Aim of this series: pick out, from 8 crystals that contain tungsten, a crystal with a minimum direct gap of 0.94 eV within 0.02 eV, calculating one candidate at a time with r2SCAN in the unnamed plane-wave code. Before these runs, the structures had been relaxed using rVV10. Listed below is the mean atomic mass of each candidate, known in advance.

```
candidate   structure  mean atomic mass (u)
WMoO6            Amm2                  47.0
W3MoSe8          Imm2                 106.6
WMo3Te8          Imm2                 124.4
WMoO6          P2_1/m                  47.0
WMo3Te6Se2       P3m1                 116.3
W2SeS3           P3m1                  90.5
W2Te3Se          P3m1                 138.2
WMoTe4           Pmma                 131.7
```

Previous results for crystals that contain tungsten had shown that the minimum direct gap was mostly smaller where the mean atomic mass was higher. This was used to pick candidates.

Run 1 was on WMoO6 (Amm2). The minimum direct gap came to 1.20 eV.

Result too high. Moved to a higher mean atomic mass with W2SeS3 (90.5 u): 1.36 eV.

Against the rule of thumb, the value for W2SeS3 moved further from the target. So the mean atomic mass was not the only factor, and the search continued. To bring the value down toward the target, a higher mean atomic mass was tried: WMo3Te6Se2, at 116.3 u, which gave 0.95 eV.

Its result lay within the tolerance, so this was the crystal looked for. The search ended after three runs.